A defect formation energy of 12.1 eV, within 0.4 eV, is sought among 11 aluminium vacancies. The defect formation energy of each candidate is obtained separately from a SevenNet-0 calculation in SevenNet. The following table gives, for each candidate, the outward shift of the neighbours obtained in earlier calculations.

```
candidate    crystal structure                                                      defect  mean outward shift of neighbours (Å)
VAl3                    I4/mmm                  Al vacancy (site 2 of 2), cell of 35 atoms                                −0.043
ZrHfAl4C5                  R3m                  Al vacancy (site 4 of 4), cell of 32 atoms                                 0.143
Al2In3P5                   R3m                  Al vacancy (site 2 of 2), cell of 29 atoms                                −0.241
Al6Co3NiRu2               Pmmm  Al vacancy (next to 6 Al, 4 Co and 4 Ru), cell of 23 atoms                                −0.014
Al6Co2Ni3Ir             I4/mmm                 Al vacancy (14-fold site), cell of 23 atoms                                −0.006
CaAl9CoAu                P-6m2                  Al vacancy (2-fold site), cell of 23 atoms                                −0.058
Al2O3                     C2/m                  Al vacancy (6-fold site), cell of 29 atoms                                 0.262
Al6GaAs6P                   Cm                  Al vacancy (site 6 of 6), cell of 27 atoms                                −0.252
AlGa3O6                     R3                                Al vacancy, cell of 39 atoms                                 0.192
Al2Pd             antifluorite                                Al vacancy, cell of 47 atoms                                 0.057
AlP                zinc blende                                Al vacancy, cell of 53 atoms                                −0.274
```

Within aluminium vacancies, previous results suggest that a larger outward shift of the neighbours usually comes with a higher defect formation energy, so the outward shift of the neighbours serves as a guide.

1. The first candidate is the Al vacancy in VAl3, with a calculated defect formation energy of 1.0 eV.
2. That is too low, so a crystal with a larger outward shift of the neighbours is chosen next: the Al vacancy in Al2O3, whose outward shift of the neighbours is 0.262 Å. It gives 12.1 eV.

The result lies within the allowed deviation from the target, and this crystal ends the search.